For LaAu (Cmcm), a volume per atom of 26.235 Å³ is wanted, with a tolerance of 0.030 Å³. The pressure is changed from run to run, and the volume per atom is calculated each time with PBEsol in VASP 6.6.1. The choice of settings is limited, since a run can be set up only at 0, 0.5, 1 and 2 GPa.

First, the calculation is run at 0.5 GPa, giving 26.391 Å³. The result obtained so far is too high. This can be corrected by using the fact that pressure lowers the volume per atom. On that basis 1 GPa is chosen, giving 26.224 Å³. This is within the tolerance, so the search is complete.